### Locating a prescribed ionisation energy within a set of films that contain oxygen

The search covers 15 films that contain oxygen. The target is an ionisation energy of 6.871 eV with a tolerance of 0.100 eV, and each candidate is calculated singly with r2SCAN in VASP 6.6.1. The starting point is the mean nearest-neighbour distance of each candidate, taken from earlier calculations. The table lists them.

```
candidate      crystal structure    film  mean nearest-neighbour distance (Å)
HfMoO5(010)                   Cm   7.7 Å                                 1.85
TiO2(001)                   C2/m  18.8 Å                                 1.86
ScAlO3(11-20)                R3c   7.6 Å                                 1.89
CO2(100)                P4_12_12   8.1 Å                                 1.31
HfO2(001)                   Pbca  15.1 Å                                 2.05
LiNbO3(11-20)                R3c  10.3 Å                                 1.88
Y2O3(010)                   Pccn  12.1 Å                                 2.13
Na3BiO4(010)                P2/c  13.4 Å                                 2.18
SnO2(0001)                P3_221   8.3 Å                                 1.95
MgHf2O5(010)                Cmcm  10.3 Å                                 1.97
Li2SiO3(110)              Cmc2_1  14.0 Å                                 1.70
KIO3(11-20)                  R3m   9.2 Å                                 2.01
MgO(001)               rock salt   6.3 Å                                 2.09
HfSiO4(110)             I4_1/amd   4.6 Å                                 1.72
NaSbO3(100)                 Pnma   5.5 Å                                 2.00
```

In films that contain oxygen, the ionisation energy and the mean nearest-neighbour distance have mostly varied in opposite directions in earlier results. The search relies on this tendency when choosing candidates. The search starts with KIO3(11-20), which gives 6.322 eV. The result is below the target. Moving to a smaller mean nearest-neighbour distance leads to ScAlO3(11-20), whose mean nearest-neighbour distance is 1.89 Å. The calculation gives 6.836 eV. It meets the target of 6.871 eV within the tolerance. The search ends after two runs.